Out of 11 crystals that contain copper we seek one whose maximum zone-centre phonon frequency without LO shift is 200 cm⁻¹ to within 7 cm⁻¹, computing the maximum zone-centre phonon frequency without LO shift for one candidate at a time with r2SCAN in the unnamed code.

As a guide, the mean atomic mass of each candidate, already known, is listed in the following table.

| candidate | mean atomic mass (u) |
|---|---|
| SrCu2O3 (Cmmm) | 43.78 |
| CuAgSb2 (P-3m1) | 103.73 |
| NbCu3Se4 (P-43m) | 74.93 |
| CuPd3Sn4 (P-3m1) | 107.21 |
| CdCu2GeSe4 (I-42m) | 78.50 |
| NiCuPdSn (Pmmm) | 86.84 |
| NbCu2Ir (P4/mmm) | 103.05 |
| InCu2Sn (P-6m2) | 90.16 |
| Al2Cu (I4/mcm) | 39.17 |
| Y3CuN (Pm-3m) | 68.85 |
| Al3CoCu (P3m1) | 40.69 |

The choice of candidates is guided by a trend seen in earlier results for crystals that contain copper: where the mean atomic mass is higher, the maximum zone-centre phonon frequency without LO shift is mostly lower.

The first candidate is NiCuPdSn, with a maximum zone-centre phonon frequency without LO shift of 226 cm⁻¹. The value is too high, so the search turns to a higher mean atomic mass: InCu2Sn, at 90.16 u, gives 221 cm⁻¹. Since the value is too high, the next crystal should have a higher mean atomic mass. The choice is NbCu2Ir, at 103.05 u, and it yields 237 cm⁻¹. NbCu2Ir takes the value further from the target, not closer, which shows that the mean atomic mass is only part of the picture. The search carries on. Because the last result exceeds the target, CuPd3Sn4 is taken next for its higher mean atomic mass of 107.21 u. Its result is 205 cm⁻¹. This crystal is the one that was looked for, so the search ends here.